Matching a target shear modulus within crystals that contain cobalt

Task: among 11 crystals that contain cobalt, find one with a shear modulus of 52 GPa, within 1 GPa. Method: EAM. Program: LAMMPS 22 Jul 2025. One candidate per run. Known values of volume per atom from earlier calculations are given in the table for each candidate.

```
candidate,structure,volume per atom (Å³)
FeCo2Pd2,R3m,12.887
Fe3CoNi2,P3m1,11.490
AlCo4Ni2Pt,R-3m,11.795
Fe3Co2,C2/m,11.420
Fe2Co2Pt,R3m,12.014
FeCo2Ni,P4mm,11.188
Al2CoCu2,R3m,13.603
TiCoPtMo,F-43m,15.011
Fe6Co2NiPt3,Amm2,11.946
FeCo2Pd,C2/m,12.148
Fe4Co2NiPd,Pmma,11.959
```

The choice uses a trend seen before in crystals that contain cobalt. Crystals of this kind with a larger volume per atom mostly have a lower shear modulus.

The search starts with Fe3Co2. Result: 71 GPa. This is too high. The next choice is Al2CoCu2, whose volume per atom is larger, at 13.603 Å³. It gives 30 GPa. A linear estimate places the target near a volume per atom of 12.432 Å³. The next candidate is FeCo2Pd (12.148 Å³), the closest of those remaining, with a result of 51 GPa. It matches 52 GPa within the tolerance. The search ends with this crystal.